The aim is to find the pressure at which LaInN2 (P4/mmm) has a lattice parameter c of 4.82 Å, within 0.01 Å. Method: PBEsol+D3 in GPAW 26.7.0. Runs are possible only at the following settings: 0, 3, 6 and 12 GPa.

First run: 0 GPa, result 4.91 Å. The current value is too high. It is known that pressure usually shortens the lattice parameters. This points to 3 GPa, and the run there gives 4.89 Å. The last two results, joined by a straight line, hit the target at about 13.5 GPa. A run at 12 GPa, the nearest setting, gives 4.82 Å. The result lies within the tolerance, so no further run is needed.

The runs, in the order in which they were carried out, are as follows.

```
pressure (GPa)  c (Å)
0                4.91
3                4.89
12               4.82
```